For Si5Ge (Pm), we vary the shear strain between [010] and [001] until the band gap matches 0.39 eV to within 0.02 eV, calculated with PBE in GPAW. Before the calculations, each crystal structure was relaxed with PBEsol. Calculations are available only at 0, +1.2, +2.4 and +3.6 %.

We start at 0 % and obtain 0.47 eV. The first run used a setting at one end of the available range and gave a value above the target, so only settings on one side remain. The next run, at +1.2 %, gives 0.42 eV. A linear estimate from the last two points places the target near +1.9 %. We run the closest setting, +2.4 %, and obtain 0.34 eV. Between the neighbouring settings +1.2 % and +2.4 %, the results enclose the target of 0.39 eV without either falling inside the tolerance. The best available value is 0.42 eV, obtained with +1.2 %. Interpolating linearly, the target would be reached at about +1.6 %.